Which of 11 crystals of space group R3m that contain antimony has a minimum direct gap of 1.3 eV, within 0.1 eV? We calculate the minimum direct gap for one candidate at a time with HSE06 in VASP. The geometries used here come from earlier relaxations with r2SCAN. For guidance we use the mean atomic mass, which is known for all candidates:

| candidate | mean atomic mass (u) |
|---|---|
| SrSbH | 70.13 |
| Al2Ga3Sb5 | 87.19 |
| Al2GaInSb4 | 90.69 |
| B5Sb2AsP2 | 43.44 |
| InCdSbS | 95.26 |
| BaSbH | 86.70 |
| Al4GaSb2As3 | 64.59 |
| AlHgSbS | 95.35 |
| AlGa2In2Sb5 | 100.49 |
| Al3GaSb4 | 79.71 |
| B5SbAs4 | 47.55 |

Within crystals of space group R3m that contain antimony, earlier results show that the minimum direct gap is mostly smaller when the mean atomic mass is higher. Candidates are chosen with this in mind.

First we calculate Al2GaInSb4: the minimum direct gap is 0.8 eV. The value is too low. Al3GaSb4, with a lower mean atomic mass of 79.71 u, comes next and gives 1.3 eV. This crystal meets the target of 1.3 eV, and the search stops here.